This search looks among 11 crystals of three elements for a band gap of 2.7 eV within 0.1 eV. Each candidate is calculated in turn with HSE12s in VASP 6.6.1. Relaxation of the structures had been done with r2SCAN+rVV10 before this step. Each candidate comes with a known mean atomic mass, listed here.

```json
[
  {"candidate": "InBN2", "structure": "P-6m2", "mean atomic mass (u)": 38},
  {"candidate": "GaBN2", "structure": "P-6m2", "mean atomic mass (u)": 27},
  {"candidate": "Ga2Ge2S5", "structure": "P-3m1", "mean atomic mass (u)": 49},
  {"candidate": "Ga2PN", "structure": "Amm2", "mean atomic mass (u)": 46},
  {"candidate": "Ge4TeSe3", "structure": "P2_1/m", "mean atomic mass (u)": 82},
  {"candidate": "Ga2Ge2Te5", "structure": "P-3m1", "mean atomic mass (u)": 103},
  {"candidate": "B2PN", "structure": "Amm2", "mean atomic mass (u)": 17},
  {"candidate": "Al2PN", "structure": "Amm2", "mean atomic mass (u)": 25},
  {"candidate": "Ge4Te3Se", "structure": "Pm", "mean atomic mass (u)": 94},
  {"candidate": "AlBN2", "structure": "P-6m2", "mean atomic mass (u)": 16},
  {"candidate": "Ga2Ge2Se5", "structure": "P-3m1", "mean atomic mass (u)": 76}
]
```

Guiding the choice is a rule from earlier results for crystals of three elements: as mean atomic mass rises, band gap mostly falls.

The first candidate is AlBN2, with a band gap of 3.9 eV. Since the result is above the target, Ga2PN is chosen next for its higher mean atomic mass of 46 u. Its result is 0.9 eV. Next, GaBN2 is chosen, since its mean atomic mass of 27 u lies nearest to the 28 u given by a straight line through the last two results. It gives 2.7 eV. The search is complete after three runs, since this crystal meets the target.